### Search over biaxial strain in the (100) plane for a target volume per atom of PdPt3Si3Ge (Pm)

It is to be determined at which biaxial strain in the (100) plane the volume per atom of PdPt3Si3Ge (Pm) is 15.35 Å³, with a tolerance of 0.04 Å³. PBEsol calculations in the unnamed code are used for this. For this question, results can be obtained at 0, +1.5, +3 and +4.5 % only.

A first run was made at +3 %, giving 15.63 Å³.

With the value so far being too high, the search is moved towards +1.5 %, because stretching a crystal usually gives it more volume. This run gives 15.36 Å³.

The result lies within the tolerance of the target, and no further runs are made. In total, two runs were required.